Here is the search for an electron affinity of 4.23 eV, within 0.10 eV, among 11 films with (001) faces. Each candidate was calculated in turn with PBEsol in CP2K 2026.2. The table below collects the band gap of the candidates from earlier calculations.

| candidate | crystal structure | film | band gap (eV) |
|---|---|---|---|
| LaTaO4(001) | P2_1/c | 7.6 Å | 4.0 |
| GeTe(001) | P4/nmm | 17.7 Å | 0.3 |
| TaSeN(001) | P2_1/c | 11.2 Å | 0.2 |
| LiInO2(001) | I4_1/amd | 9.3 Å | 1.0 |
| Sr10N5Cl2F3(001) | – | 13 Å, Cl at the surface | 1.3 |
| Sr10Br2N5F3(001) | – | 13 Å, Br at the surface | 1.2 |
| PdSeS(001) | P2_1/c | 5.8 Å | 0.6 |
| ZrNF(001) | P2_1/c | 10.6 Å | 1.8 |
| PdTe2(001) | Pa-3 | 6.6 Å | 0.2 |
| Ge(001) | diamond | 21.3 Å, H-capped | 0.3 |
| ScInO3(001) | C2/m | 13.1 Å | 2.7 |

For films with (001) faces, previous results suggest that the band gap and the electron affinity mostly move in opposite directions. Candidates with a larger band gap should therefore have a smaller electron affinity, and I chose on that basis. The first candidate was ZrNF(001), and its electron affinity came out as 1.33 eV. With the result too low, TaSeN(001) came next because of its smaller band gap (0.2 eV). It gave 5.41 eV. Drawing a straight line through the last two points suggests a band gap of roughly 0.7 eV. The closest remaining candidate is PdSeS(001), at 0.6 eV, which gave 4.68 eV. The last two results, joined by a straight line, point to a band gap of about 0.8 eV. Among those left, LiInO2(001) is closest with 1.0 eV. Its result was 4.24 eV. Since this is within the tolerance, this crystal is the answer, found after four runs.